Which of the 15 crystals that contain nickel reaches a formation energy of -2.22 eV/atom, within 0.04 eV/atom? We answer this by calculating candidates one at a time with PBEsol in the unnamed code.

We start from the mean nearest-neighbour distance of each candidate, which earlier calculations provide:

```
candidate           mean nearest-neighbour distance (Å)
In2Ni3Sn (P6/mmm)                                 2.597
Y2CoNiO6 (P-6m2)                                  1.934
Ni3Ag4Rh (R3m)                                    2.601
Cr5Ni4Pt (P4/mmm)                                 2.488
MgNi2P (Pnma)                                     2.319
Mn2FeNi3 (P4mm)                                   2.426
CoNiMoSi6 (Imm2)                                  2.326
Ni3Sn2Te2 (R-3m)                                  2.567
NiPdB (P4/nbm)                                    2.129
FeNi3 (Cu3Au type)                                2.466
Nb2NiSi2 (Immm)                                   2.408
Ni2Pd3PtSi3 (Amm2)                                2.356
LiAlNi4Se8 (F-43m)                                2.386
NiRuGe (P4/nmm)                                   2.396
Al4NiIr2Ru (R-3m)                                 2.534
```

We let earlier results guide the search. For crystals that contain nickel, those with a larger mean nearest-neighbour distance have mostly shown a higher formation energy.

The search begins with NiPdB, with a formation energy of -0.20 eV/atom.

The target lies lower, so we went to a crystal with a smaller mean nearest-neighbour distance: Y2CoNiO6, at 1.934 Å, which gives -2.20 eV/atom.

With this value inside the tolerance, the search is complete and this crystal is the answer.